**Searching films that contain antimony for a target electron affinity**

The target is an electron affinity of 4.06 eV, within 0.02 eV, and the candidates are 11 films that contain antimony. Calculations with PBE in Quantum ESPRESSO are run for one candidate after another.

Earlier calculations provide the band gap for every candidate, as shown in the following table.

| candidate | crystal structure | film | band gap (eV) |
|---|---|---|---|
| Al2SbAs(11-20) | P3m1 | 6.3 Å | 0.6 |
| SbAsTe2S(010) | C2/m | 8.1 Å | 1.0 |
| Al4SbAs3(010) | Cm | 4.1 Å | 1.8 |
| AlGa2SbP2(100) | I-4m2 | 8.1 Å | 0.7 |
| AlInSbAs(11-20) | R3m | 8.8 Å | 0.9 |
| Al2Ga3Sb3As2(11-20) | R3m | 4.3 Å | 1.3 |
| GaSb(110) | zinc blende | 4.4 Å | 0.9 |
| In2SbAs(11-20) | R3m | 6.8 Å | 0.4 |
| Al3GaSb4(11-20) | R3m | 8.8 Å | 0.8 |
| CdSb4(001) | P2_1/c | 4.5 Å | 0.5 |
| BiSb(11-20) | R3m | 11.2 Å | 0.1 |

Among films that contain antimony, a larger band gap has mostly gone with a smaller electron affinity in earlier results. This trend guides the choice of candidates.

1. For the first candidate, Al2SbAs(11-20), the calculation gives 4.49 eV.
2. The result is above the target. The search therefore moves to a crystal with a larger band gap, Al2Ga3Sb3As2(11-20) (1.3 eV), which gives 3.77 eV.
3. The last two results, joined by a straight line, meet the target at a band gap of about 1.0 eV. Of the remaining crystals, SbAsTe2S(010) (1.0 eV) is closest. It gives 3.89 eV.
4. To bring the value up, the next candidate should have a smaller band gap. The choice is AlGa2SbP2(100), at 0.7 eV, which gives 4.07 eV.

This value matches 4.06 eV within the tolerance, so this crystal is the one that was looked for.